This section looks for the shear strain between [110] and [001] that gives SiC (zinc blende) a refractive index at 193 nm of 4.507, within 0.010. All runs use PBEsol in VASP 6.6.1. Calculations are available only at 0, +1.5, +3 and +4.5 %.

The search starts at 0 %. The result is 4.608. The first run used an extreme setting. Its value was too high. Only settings on one side remain. The next run uses +3 %. It gives 4.511. This meets the target. At +3 % the value is 4.511. The search took two runs.